**Looking through films with (111) faces for the right electron affinity**

The aim here is to find, among 9 films with (111) faces, one with an electron affinity of 4.0 eV to within 0.1 eV. Each candidate gets its own PBEsol calculation in VASP, one after the other. Here is the band gap of every candidate, as found in earlier calculations.

```
candidate   crystal structure                             film  band gap (eV)
Si3F(111)                   –  9 Å, H-capped, F at the surface          0.761
CaF2(111)            fluorite                           15.6 Å          6.838
Li2Te(111)       antifluorite                           11.2 Å          2.719
SrF2(111)            fluorite                           16.6 Å          6.503
Ge(111)               diamond                  9.9 Å, H-capped          0.427
Si(111)               diamond                 15.8 Å, H-capped          0.774
Li2O(111)        antifluorite                           15.9 Å          3.041
C(111)                diamond                 18.5 Å, H-capped          2.659
Si3H(111)                   –  9 Å, H-capped, H at the surface          1.001
```

Earlier results for films with (111) faces show that those with a larger band gap mostly have a smaller electron affinity. We use this to guide the choice.

Starting with Si3F(111), we get an electron affinity of 5.8 eV. The value is too high, so we went for Li2O(111), which has a larger band gap of 3.041 eV. It gives 0.9 eV. A linear estimate from the last two results points to a band gap near 1.599 eV. The nearest remaining candidate is Si3H(111) (1.001 eV), which gives 3.8 eV. A straight line through the last two results puts the target at a band gap of about 0.860 eV. Of the candidates left, Si(111) comes closest, with 0.774 eV, and it gives 3.9 eV. With that, we have found the crystal we wanted, and no further candidates need checking.